At which pressure does NaLi3H8N4 (C2) reach a band gap of 2.95 eV, to within 0.03 eV? This is settled by PBE calculations run in GPAW. Relaxation of the structures was done separately, with PBEsol, ahead of these runs. Only 0, 1.5, 3 and 4.5 GPa are available as settings for the runs.

At 3 GPa, the first calculation returns 3.11 eV.

That is too high, and one run does not show which way to move, so a second run goes at 0 GPa. It gives 2.74 eV.

From the last two runs, a linear estimate gives roughly 1.7 GPa. The closest setting that can be run is 1.5 GPa, and it yields 2.95 eV.

Close enough to 2.95 eV. Done after three runs.